Picking a crystal with a set elastic constant C11 from crystals of space group Pm-3m

The aim is to find, among 11 crystals of space group Pm-3m, a crystal with an elastic constant C11 of 88 GPa within 10 GPa. Candidates are calculated one after another with PBE in VASP 6.6.1.

Earlier calculations give the mean nearest-neighbour distance for every candidate, as shown in the table.

```
candidate,mean nearest-neighbour distance (Å)
Sc3InN,2.4223
Y4PTe3,3.0255
ScAl3N4,2.1092
Ba3CaCl8,3.0494
ScSn3As4,2.8724
ScIn3N4,2.3340
Sr3CdF8,2.4593
Ba3CdF8,2.5287
Te,3.2009
Mn3AlC,2.0574
Y4PSe3,2.8692
```

Earlier results indicate that, for crystals of space group Pm-3m, the elastic constant C11 is mostly lower where the mean nearest-neighbour distance is larger. The choice of candidates follows this pattern.

The search begins with Y4PTe3. Its elastic constant C11 is 167 GPa. To bring the value down, the search moves to a larger mean nearest-neighbour distance. With 3.2009 Å, Te is chosen, and it gives 92 GPa. This crystal meets the target within the tolerance, which ends the search after two runs.